At which biaxial strain in the (001) plane does the density of ZrHfTi2O8 (C222) reach 5.46 g/cm³, within 0.01 g/cm³? We answer this with PBEsol calculations in VASP 6.6.1. The available settings are -1.5, -0.75, 0, +0.75 and +1.5 %. Runs at any other setting are not possible.

Our first calculation is at +1.5 %. It yields 5.33 g/cm³. The last run gives a value that is too low. The next setting follows from the fact that stretching a crystal usually lowers its density. It is 0 %, and it gives 5.39 g/cm³. A straight line through the last two runs reaches the target at about -1.75 %. The nearest available setting is -1.5 %. It gives 5.46 g/cm³. The value matches 5.46 g/cm³ within the tolerance, and no further run is needed.